Target: a density of 2.13 g/cm³ ± 0.01 g/cm³ for LiAlS2 (P3m1). Setting varied: biaxial strain in the (0001) plane. Method: PBEsol, run in VASP. Only the settings -3, -1.5, 0, +1.5 and +3 % are available for runs.

The search starts at 0 %, which gives 2.09 g/cm³. The result so far is too low. As stretching a crystal usually lowers its density, the search moves to -1.5 %, which yields 2.13 g/cm³. This lies within the tolerance of the target, so no further run is needed. Total: two runs.